### Screening crystals of space group P3m1 by density

We search 10 crystals of space group P3m1 for a density of 12.561 g/cm³, within 0.300 g/cm³. Each candidate is calculated in turn with PBEsol in Quantum ESPRESSO. The mean atomic mass of each candidate is already known. It is listed below.

```
candidate  mean atomic mass (u)
Mg3Zn5O8                   33.0
Sc2InN3                    41.1
GaIn2As2N                  77.2
TaWSi2C4                   58.6
GeSnC                      67.8
TiW3C2N2                   81.4
InNi3AuBi                 116.1
MgZnSeS                    50.2
MgCdTe2                    98.0
Ga2InAsP2                  65.2
```

In earlier results for crystals of space group P3m1, mean atomic mass and density mostly rise together. We pick candidates with this in mind. The search begins with GaIn2As2N. The calculated density is 5.888 g/cm³. Too low. Next is InNi3AuBi, whose mean atomic mass is higher at 116.1 u. The result is 12.573 g/cm³. This crystal matches the target. No further candidates are needed.